This entry tracks the search for the biaxial strain in the (001) plane that brings the volume per atom of Ca2SnTeO6 (C2/m) to 14.016 Å³, within 0.010 Å³, using PBE calculations in VASP 6.6.1. We only have calculations at 0, +0.5, +1 and +1.5 %, so those are the settings to choose from.

We start at 0 %, which gives 13.790 Å³. The value so far is too low. Since stretching a crystal usually gives it more volume, the next setting to try is +1 %, which gives 13.943 Å³.

Drawing a straight line through the last two results puts the target near +1.48 %. The nearest setting we can use is +1.5 %, with a result of 14.020 Å³. It is within the tolerance, so the search is done after three runs.